Screening crystals that contain antimony for a target volume per atom

Among 13 crystals that contain antimony, we look for a volume per atom of 29.497 Å³, within 0.300 Å³, and run PET-OMat-S+D3(BJ) in UPET on one candidate at a time.

The known mean atomic mass of all candidates appears in the table below.

| candidate | structure | mean atomic mass (u) |
|---|---|---|
| ZnAlSbTe | R3m | 85.43 |
| BiSb3I12 | R3 | 131.07 |
| Bi2Sb4Te3Se6 | C2/m | 117.44 |
| Sb2As2Te5Se | Pm | 111.03 |
| BiSb5Te3Se4S2 | P1 | 105.37 |
| AlGa4In2Sb7 | Imm2 | 99.13 |
| InSbTe2Se | R3m | 114.15 |
| GaIn4Sb3As2 | Cm | 104.41 |
| Al3Ga2InSb6 | Pm | 88.81 |
| Al3SbP2 | I-4m2 | 44.11 |
| In12BiSb2As3P6 | P1 | 93.37 |
| BiSb5Te6Se3 | Cm | 121.35 |
| B3Sb2As | Imm2 | 58.48 |

The search draws on earlier results for crystals that contain antimony, in which the volume per atom is mostly larger where the mean atomic mass is higher.

The first candidate is BiSb3I12, and its volume per atom comes out as 40.805 Å³. Since the value lies above the target, we choose a lower mean atomic mass and calculate ZnAlSbTe (85.43 u), which gives 28.657 Å³. A linear estimate from the last two results suggests a mean atomic mass of about 88.59 u. Among those left, Al3Ga2InSb6 is closest with 88.81 u. Its result is 29.927 Å³. The search rule, applied to the results so far, puts the mean atomic mass of the wanted crystal between 85.43 u and 88.81 u. No remaining candidate has a mean atomic mass in that window, so the screening stops here. The nearest value comes from Al3Ga2InSb6, with 29.927 Å³.